**Tuning the band gap of Ga4As3P (Amm2) through the share of Ga replaced by Al**

The task is to find the share of Ga replaced by Al at which Ga4As3P (Amm2) has a band gap of 0.91 eV. A deviation of 0.02 eV is allowed. Each run uses PBE in GPAW 26.7.0. The atomic positions and cells had already been relaxed with PBEsol. Only a fixed set of settings is available. These are 0, 12.5, 50, 87.5 and 100 %.

We begin with 50 %. This gives 1.22 eV. This value is too high. One run does not show which way to go. So we make a second run at 100 %. It gives 1.29 eV. The last change made things worse. The next setting is 12.5 %, on the opposite side. It yields 0.90 eV. The result agrees with 0.91 eV within the tolerance. The search ends after three runs. Interpolation gives a finer answer. Exactly 0.91 eV would need about 13.7 %.

Every run from this section appears in the following table. The rows follow the order of the runs.

```
share replaced (%)  band gap (eV)
50                           1.22
100                          1.29
12.5                         0.90
```